The aim is to find the strain along [0001] under uniaxial stress at which ZnSiO3 (R32) has a minimum direct gap of 3.66 eV, to within 0.01 eV. Calculations were performed with PBE using GPAW. Before the present calculations, each structure was relaxed with PBEsol. Results exist for the settings -3, -2, -1 and 0 % only. Intermediate settings were not computed.

The run at −2 %, the first of the series, gives 3.78 eV.

Being too high, the result calls for a second run. With no direction known from one run, 0 % is chosen, giving 3.66 eV.

With this result the target of 3.66 eV is met within the tolerance, and the search ends.